Here I looked for the strain along [0001] under uniaxial stress that gives Cd2SeS (P3m1) a uniaxial stress of 0.9 GPa, allowing a deviation of 0.1 GPa. All runs used PBE in VASP 6.6.1. Keep in mind that we can only run the calculations at -1.5, -0.75, +0.75 and +1.5 %, so the answer has to be one of those settings.

A first run at -0.75 % gives -0.4 GPa. The current result is too low, and more stretching needs more tensile stress. Putting those two together, the next setting to try was +0.75 %. It gave 0.5 GPa. The last two points, joined by a straight line, hit the target at about +1.42 %. The nearest setting to that is +1.5 %, which comes out at 0.9 GPa. That is within the tolerance, so the search stops here.